Which of 11 crystals that contain hafnium comes to a formation energy of -1.037 eV/atom, give or take 0.100 eV/atom? To find out, PBEsol calculations in GPAW are run for one candidate at a time.

The mean atomic mass of every candidate is already known and is listed below.

\begin{tabular}{lrr}
\hline
candidate & structure & mean atomic mass (u) \\
\hline
Hf2SiSnO8 & Pmmn & 52.65 \\
HfCo5NiGe6 & Cmm2 & 74.43 \\
HfSiO4 & P2\_1/c & 45.10 \\
HfCu & R-3m & 121.02 \\
Hf2Nb2SiN5 & Immm & 64.09 \\
HfRuSe4 & P4/mmm & 99.24 \\
Hf2TiVO8 & Pm & 48.65 \\
Hf2W2PbS6 & P4/mmm & 102.20 \\
HfTaWN3 & Imm2 & 97.55 \\
HfCoSi4 & Amm2 & 58.29 \\
HfTiSn2O8 & P-1 & 49.31 \\
\hline
\end{tabular}

Earlier results for crystals that contain hafnium point to a tendency for the formation energy to be higher when the mean atomic mass is higher, and the search makes use of this. The calculation for HfSiO4, the first candidate, yields a formation energy of -2.991 eV/atom. That is too low, so a crystal with a higher mean atomic mass is chosen next: HfTaWN3, whose mean atomic mass is 97.55 u. It gives -0.981 eV/atom. The value is close enough to the target of -1.037 eV/atom, so the search ends with this crystal.